This part concerns Ag2S (Cmcm). Using PBE calculations in SIESTA, I search for the thickness of a film with (010) faces at which its electron affinity is 3.5 eV, give or take 0.1 eV. Runs are possible only at 3.7, 7.4, 11.1 and 14.8 Å, so the answer has to come from these settings.

At 11.1 Å I get 4.0 eV. The value is above the target, and with a single point I cannot tell which way to move. I tried 3.7 Å next and got 3.5 eV. This is within the tolerance, so I stopped the search after two runs.